The question is which of 12 crystals of three elements has a mean nearest-neighbour distance within 0.0400 Å of 2.7455 Å. r2SCAN calculations in VASP 6.6.1 are done for one candidate at a time. The mean atomic mass of each candidate is already known and is listed below.

```
candidate            mean atomic mass (u)
B3Sb2As (P3m1)                      58.48
Al2BiAs (R3m)                       84.47
Pb2Sb2O7 (Fd-3m)                    69.99
VWSi (half-Heusler)                 87.62
ZnCd2Te3 (Pm)                      112.17
B4PN3 (Cm)                          14.53
Ca2Au2Pb (P4/mbm)                  136.26
TaWO4 (Pmmm)                        71.46
SrCd2Bi2 (P-3m1)                   146.08
CsAg2Cl3 (Cmcm)                     75.83
HfTa2C3 (P-3m1)                     96.07
WTeO6 (P2_1)                        50.93
```

The choice was guided by earlier results for crystals of three elements, in which a higher mean atomic mass mostly comes with a larger mean nearest-neighbour distance.

The first candidate is HfTa2C3, with a mean nearest-neighbour distance of 2.2495 Å.

Too low a value calls for a higher mean atomic mass. The next candidate, Ca2Au2Pb with 136.26 u, gives 2.9613 Å.

A straight line through the last two results puts the target at a mean atomic mass of about 124.08 u. Of the crystals left, ZnCd2Te3 comes nearest, at 112.17 u, and gives 2.7263 Å.

The search ends here, as this crystal fits the target. In total, three runs were made.